# How to find the strain along [110] under uniaxial stress that gives GePb4C3 (P-43m) a wanted transverse strain

We want to find the strain along [110] under uniaxial stress at which GePb4C3 (P-43m) has a transverse strain of 0.20 %, allowing 0.04 % either way. Each run is a calculation with PET-MAD-S 1.6 in UPET. Runs are available at -1.5, -0.75, +0.75 and +1.5 % and at no other settings.

Our starting point is +0.75 %, which gives -0.21 %. The result is too low, and a crystal that is stretched in one direction usually shrinks across it. Following that, we choose -1.5 % for the next run and obtain 0.43 %. A straight line through the last two runs reaches the target at about -0.69 %. The nearest available setting is -0.75 %, which gives 0.22 %. This is close enough: -0.75 % gives 0.22 %, so the target of 0.20 % is met after three runs.

Below is the full list of runs from the steps above, kept in the order in which they were made.

| strain (%) | transverse strain (%) |
|---|---|
| 0.75 | -0.21 |
| -1.5 | 0.43 |
| -0.75 | 0.22 |